## Finding the number of layers that gives MoSe2 (P6_3/mmc) the wanted ionisation energy

The question here is at which number of layers the ionisation energy of MoSe2 (P6_3/mmc) reaches 5.304 eV, within 0.010 eV. We answer it with HSE06@PBE calculations in GPAW 26.7.0. The crystal structures had been relaxed with r2SCAN+rVV10 before these calculations. The available settings are 1, 2, 3 and 5 layers, and no others can be run.

The first result, at 5 layers, is 5.120 eV.

The first run already used the setting at one end of the range, and the result came out too low. That leaves only the settings on one side, so the next run uses 2 layers, which gives 5.304 eV.

This falls inside the tolerance, so the search is finished.